**The lattice parameter b of Si5C3 (Pm) versus the pressure, and where it meets the target**

Using r2SCAN in VASP 6.6.1, I searched for the pressure at which Si5C3 (Pm) has a lattice parameter b of 2.736 Å, within 0.004 Å. Runs were only possible at 0, 3, 6 and 12 GPa, so the answer is limited to those points.

At 6 GPa, the first calculation comes out at 2.726 Å. Here the physics helps: pressure usually shortens the lattice parameters. With the current value too low, the search moves to 0 GPa, giving 2.764 Å. At 3 GPa, between 0 GPa and 6 GPa, where the target must lie, the result is 2.744 Å. Since 3 GPa and 6 GPa are adjacent settings and their results straddle 2.736 Å without either landing within tolerance, there is nothing more to try. The nearest is 3 GPa, giving 2.744 Å. Drawing a straight line between the two gives about 4.3 GPa.